This work finds, by r2SCAN calculations with VASP 6.6.1, the thickness of a film with (11-20) faces for which the ionisation energy of GaAs (wurtzite) equals 5.76 eV to within 0.02 eV. The accessible settings are limited to 4.1, 6.1, 8.1 and 10.2 Å.

A first calculation at 6.1 Å returns 5.58 eV. This is too low, and one run does not indicate the direction, so a second run at 10.2 Å follows. It gives 5.36 eV. The last step went the wrong way, so 4.1 Å, on the other side, is next. It gives 5.76 eV. Agreement with the target of 5.76 eV is within the tolerance, which concludes the search after three runs.